# Adjusting pressure to reach a target band gap in SeS2 (C2)

The aim is to find the pressure at which the band gap of SeS2 (C2) reaches 1.091 eV, within 0.030 eV, using PBE+D3(BJ) calculations in VASP 6.6.1. For now, the runs are limited to the settings 0, 1, 2 and 4 GPa.

Starting at 0 GPa, the calculation gives 1.404 eV.

Starting from an end setting gave a result that is too high. The search therefore proceeds in the one direction left open, to 2 GPa, where the result is 1.091 eV.

With this result inside the tolerance, no further runs are needed.